Which of 12 crystals of space group P4mm has a formation energy of -1.037 eV/atom, within 0.040 eV/atom? The formation energy is calculated with r2SCAN in the unnamed code, one candidate at a time. Values of mean nearest-neighbour distance, known from earlier calculations, are as follows for each candidate.

```
candidate	mean nearest-neighbour distance (Å)
TaAlCu2	2.5570
Ti2W2SiGe	2.5823
PtIrRu3Si5	2.5391
AlRhRuMo	2.5915
Zr2TaWN2	2.2417
PdPtRu3Si5	2.5472
CuAgIrRu	2.6332
ZrTiMo2N4	2.1657
Sc2V2SiGe	2.6200
TiWGe2	2.6722
TiTaRe2	2.7108
SrTi2PbO6	2.0478
```

For crystals of space group P4mm, earlier results indicate that a larger mean nearest-neighbour distance mostly goes with a higher formation energy. The search uses this relation. For TaAlCu2, chosen first, the result is -0.146 eV/atom. Since the value exceeds the target, we turn to a crystal with a smaller mean nearest-neighbour distance, Zr2TaWN2 (2.2417 Å). Its result is -0.545 eV/atom. This is too high, so a crystal with a smaller mean nearest-neighbour distance is taken next: ZrTiMo2N4, with 2.1657 Å. It gives -1.037 eV/atom. Since this value is within the tolerance of the target, the crystal is the one sought, found after three runs.